This example shows how to search 10 point defects in crystals that contain scandium for a defect formation energy of -2.483 eV, to within 0.300 eV, by calculating the defect formation energy of one candidate at a time with PBE in VASP. Before we begin, it helps to look at the outward shift of the neighbours of each candidate, known from earlier calculations.

```
candidate,crystal structure,defect,mean outward shift of neighbours (Å)
Sc3InN4,Pm-3m,"N vacancy (next to 6 Sc), cell of 31 atoms",0.08
YSc2InN4,P4mm,"In vacancy, cell of 31 atoms",0.13
Sc2InN3,I4/mmm,"Sc vacancy, cell of 29 atoms",0.18
ScAlIn4N6,Cm,"Al-on-In antisite (site 3 of 4), cell of 36 atoms",-0.22
Y9Sc2InN12,C2/m,"Sc-on-Y antisite (site 2 of 4), cell of 24 atoms",-0.07
Sc2CO,P-6m2,"Sc vacancy (next to 2 C and 3 O), cell of 31 atoms",0.22
ScAlInN3,P3m1,"Al vacancy, cell of 23 atoms",0.15
ScAu3,P6_3/mmc,"Sc vacancy, cell of 23 atoms",-0.02
ScAl3N4,Pm-3m,"N vacancy (next to 4 Al and 2 Sc), cell of 31 atoms",0.02
Sc6GaIn2N9,P-31m,"N vacancy (site 2 of 3), cell of 35 atoms",0.10
```

For point defects in crystals that contain scandium, earlier results suggest that the defect formation energy is mostly higher where the outward shift of the neighbours is larger. This is our guide in choosing the next candidate. The search starts with the Sc-on-Y antisite in Y9Sc2InN12, for which we obtain -0.058 eV. Since the value is too high, we look for a smaller outward shift of the neighbours. The Al-on-In antisite in ScAlIn4N6 has -0.22 Å, and its result is -2.548 eV. That is close enough to the target of -2.483 eV, so the search ends with this crystal.